For B6PN5 (P-6m2), the pressure required to bring the volume per atom to 9.72 Å³, within 0.07 Å³, was established by a series of r2SCAN+D3(BJ) calculations with VASP. Runs can be performed only at the settings 0, 2, 4 and 8 GPa, and no intermediate values are accessible.

The search was started at 8 GPa, where 8.90 Å³ was found.

The value obtained so far was too low. Since pressure lowers the volume per atom, the search moved to 4 GPa, which gave 9.37 Å³.

A further step in the same direction was taken to 2 GPa, because the previous one had fallen short. This gave 9.72 Å³.

Agreement within the tolerance was thereby reached after three runs, and the search was ended.